The question is which of 11 films that contain magnesium has an ionisation energy of 5.660 eV, within 0.070 eV. I calculated the ionisation energy with RPBE in SIESTA, one candidate at a time. For the geometries, I used structures that had already been relaxed with PBEsol, a different method. The table below lists the band gap of each candidate, as known from earlier calculations.

<table>
<tr><th>candidate</th><th>crystal structure</th><th>film</th><th>band gap (eV)</th></tr>
<tr><td>MgGeN2(11-20)</td><td>P3m1</td><td>6.4 Å</td><td>1.139</td></tr>
<tr><td>LaMg2TaO6(11-20)</td><td>R-3</td><td>5.6 Å</td><td>3.686</td></tr>
<tr><td>MgS(10-10)</td><td>P6_3mc</td><td>3.5 Å</td><td>3.861</td></tr>
<tr><td>Sr2MgB2O6(100)</td><td>C2/m</td><td>3.9 Å</td><td>3.067</td></tr>
<tr><td>Mg4ZnO5(001)</td><td>Immm</td><td>7.5 Å</td><td>1.687</td></tr>
<tr><td>Mg5TeS4(11-20)</td><td>R-3m</td><td>5.7 Å</td><td>0.195</td></tr>
<tr><td>MgZn3O4(010)</td><td>Cm</td><td>4.9 Å</td><td>2.211</td></tr>
<tr><td>MgZn3S4(11-20)</td><td>P3m1</td><td>9.6 Å</td><td>3.264</td></tr>
<tr><td>MgScGaO4(11-20)</td><td>R3m</td><td>8.2 Å</td><td>3.216</td></tr>
<tr><td>Mg5ZnO6(100)</td><td>C2/m</td><td>19.0 Å</td><td>3.551</td></tr>
<tr><td>MgCd3Se3S(11-20)</td><td>R3m</td><td>6.4 Å</td><td>2.132</td></tr>
</table>

The earlier results for films that contain magnesium point to a trend: a larger band gap mostly goes along with a higher ionisation energy. That's what guides the choice here.

MgZn3O4(010) comes first, at 5.312 eV. Too low means going to a larger band gap. For Sr2MgB2O6(100) (band gap 3.067 eV) the result is 3.542 eV. Sr2MgB2O6(100) went in the opposite direction to what the band gap suggested, so the band gap is only a rough guide. Since the result is below the target, I picked a crystal with a larger band gap, MgS(10-10) with 3.861 eV, and got 5.847 eV. A straight line through the last two results puts the target at a band gap of about 3.797 eV. Of the candidates left, LaMg2TaO6(11-20) is closest (3.686 eV), and it gives 5.645 eV. This crystal fits 5.660 eV, which means the search is over after four runs.